Tuning the volume per atom of CdGeO3 (R-3c) through the biaxial strain in the (0001) plane

For CdGeO3 (R-3c), I determine with PBEsol calculations in GPAW the biaxial strain in the (0001) plane at which the volume per atom comes to 10.15 Å³ within 0.03 Å³. For this question I was limited to -2, -1, 0, +1 and +2 %.

I start at 0 % and obtain 10.39 Å³.
At this point my result was too high. It is known that stretching a crystal usually gives it more volume, so the next setting I chose was -2 %, and it yielded 10.13 Å³.
This is close enough to 10.15 Å³ to meet the tolerance, and I stopped there.
Between the runs, interpolation gives about -1.85 % as the setting for exactly 10.15 Å³.